## Which of the crystals that contain silver reaches the wanted Debye temperature

Calculations with MACE-MPA-0 in MACE 0.3.16 are used to find which of 13 crystals that contain silver has a Debye temperature of 201 K. Candidates are taken one by one, and a deviation of up to 10 K is accepted.

The table below gives the mean nearest-neighbour distance of every candidate, taken from earlier calculations.

| candidate | structure | mean nearest-neighbour distance (Å) |
|---|---|---|
| AlCu2Ag2 | R3m | 2.6383 |
| Co2Ag3 | R-3m | 2.7618 |
| Al2NiAg | R3m | 2.5904 |
| Y2Ti4AgAuO12 | Pm | 1.9611 |
| Y2ScAg3O6 | C2/m | 2.1378 |
| BeAg2SiO4 | Pc | 1.8390 |
| Cu2Ag2SO | Cmm2 | 1.9911 |
| Al3Ag | Cu3Au type | 2.8682 |
| AlAg6Sn | Pmm2 | 2.8940 |
| Ni3Ag3Sn2 | P-6m2 | 2.7681 |
| K4AgAuBi2 | C2/m | 3.2272 |
| Ag3I2Br | P-3m1 | 3.0152 |
| TiAlCoAg | P4mm | 2.5680 |

The search relies on a trend seen in earlier results for crystals that contain silver. Those with a larger mean nearest-neighbour distance mostly have a lower Debye temperature.

1. First comes K4AgAuBi2, with a Debye temperature of 130 K.
2. Since the value is too low, AlAg6Sn is chosen next for its smaller mean nearest-neighbour distance, 2.8940 Å. It gives 193 K.

The result meets the target value 201 K. This crystal is the one sought, found after two runs.